The aim is to identify the strain along [001] under uniaxial stress for which ScInN2 (P4/mmm) exhibits a volume per atom of 11.923 Å³ within 0.006 Å³. The calculations employ PET-MAD-S 1.6 as implemented in UPET 0.3.1. Runs could be performed exclusively at -1, -0.5, 0, +0.5 and +1 %, and no intermediate settings were considered.

An initial calculation at 0 % yields 11.981 Å³. The value obtained so far is too high. Since stretching a crystal usually gives it more volume, the next run used -1 %, which gave 11.927 Å³. This falls within the tolerance, and the search is accordingly concluded.